For Zn2PbSbP (P4mm), the pressure giving a mean nearest-neighbour distance of 2.6652 Å within 0.0020 Å is located by calculations with MACE-MPA-0 in MACE. Runs can be performed at 0, 1, 2, 3 and 4 GPa, and at no other setting.

Starting at 1 GPa, the calculation returns 2.6880 Å. It is known that pressure usually brings the atoms closer together. As the value was too high, the search moved to 2 GPa, and the result was 2.6756 Å.

From a straight line through the two latest runs, the target lies at about 2.8 GPa. The nearest setting available is 3 GPa. It gives 2.6643 Å. This lies within the tolerance of the target value, and the search ends here.

All runs are collected in the following table in the order of execution.

| pressure (GPa) | mean nearest-neighbour distance (Å) |
|---|---|
| 1 | 2.6880 |
| 2 | 2.6756 |
| 3 | 2.6643 |